**Setting the biaxial strain in the (0001) plane to reach a chosen density in Sn3SeS5 (P3m1)**

The task is to set the biaxial strain in the (0001) plane so that the density of Sn3SeS5 (P3m1) is 4.81 g/cm³, give or take 0.01 g/cm³. We use PBE+D3(BJ) calculations in VASP 6.6.1. Only the following settings are possible for the runs: -2.25, -1.5, -0.75 and 0 %.

We start at 0 %. The result is 4.77 g/cm³. The value so far is too low. We know that stretching a crystal usually lowers its density. So the next run used -0.75 %. It gave 4.81 g/cm³. That is close enough to the target of 4.81 g/cm³. The search stops here.